## Crystals of space group Cmcm: which one has the wanted band gap

This search covers 10 crystals of space group Cmcm. The goal is a band gap of 6.571 eV, within 0.200 eV. Each candidate is calculated in turn with LAK in VASP. The structures used here come from an earlier relaxation with PBEsol. The mean atomic mass is already known for each candidate. It is listed below.

| candidate | mean atomic mass (u) |
|---|---|
| MgMoO4 | 30.71 |
| MgCrO4 | 23.38 |
| Au2SiP2 | 96.79 |
| MgSO4 | 20.06 |
| Al2Co | 37.63 |
| VPb3N3 | 102.08 |
| FeSb | 88.80 |
| CsCu2Br3 | 83.29 |
| MgWO4 | 45.36 |
| CaSi | 34.08 |

Candidates are chosen with one trend in mind. In earlier results for crystals of space group Cmcm, those with a higher mean atomic mass mostly show a smaller band gap. The search starts with MgCrO4. The result is 2.276 eV. The value falls short of the target. The search moves to a lower mean atomic mass. MgSO4 has 20.06 u and gives 6.548 eV. The search is complete after two runs. This crystal meets the target.